For Cd4SeS3 (Cm), the thickness of a film with (010) faces is changed until the electron affinity is 4.24 eV, within 0.03 eV. All runs are done with PBE in VASP. Only the values 4.2, 6.4, 8.5 and 10.6 Å can be sampled in the calculations.

The search begins at 10.6 Å, which gives 4.34 eV. Run one used the outermost setting, and the value came out too high. The remaining settings are all on one side. The search moved to 6.4 Å. This run gave 4.08 eV. The runs at 6.4 Å and 10.6 Å lie on either side of the target. The next setting, 8.5 Å, lies between them and gives 4.26 eV. This value is close enough to the target. The search is complete after three runs.